**Finding the strain along [001] under uniaxial stress that gives V6SiAs (Pm-3) a desired volume per atom**

At which strain along [001] under uniaxial stress does the volume per atom of V6SiAs (Pm-3) come to 13.088 Å³, within 0.004 Å³? We settle this by calculations with r2SCAN in GPAW. Calculations are available only at the following settings: -1.5, -1, -0.5 and 0 %.

We begin at −0.5 % and obtain 13.062 Å³. With the result too low, we can rely on a simple physical fact: stretching a crystal usually gives it more volume. The setting that this suggests next is 0 %, and it gives 13.090 Å³.

The result lies within the tolerance of the target value, so no further runs are needed. For reference, an interpolation between the runs gives about −0.036 % for exactly 13.088 Å³.